The question is which biaxial strain in the (010) plane brings the volume per atom of Ca2Ga3Ag3 (Pm) to 21.200 Å³, within 0.070 Å³. It is answered with PET-OMat-S in UPET 0.3.1. Values are available at -3, -1.5, 0, +1.5 and +3 %. Other settings have no entries.

The first run, at 0 %, gives 21.543 Å³.
So far the result is too high. We know that stretching a crystal usually gives it more volume. This points to -3 %, which gives 20.867 Å³.
A linear estimate places the target at about -1.5 %. So the next run is at -1.5 %, which gives 21.216 Å³.
The target is met within the tolerance. The search ends after three runs.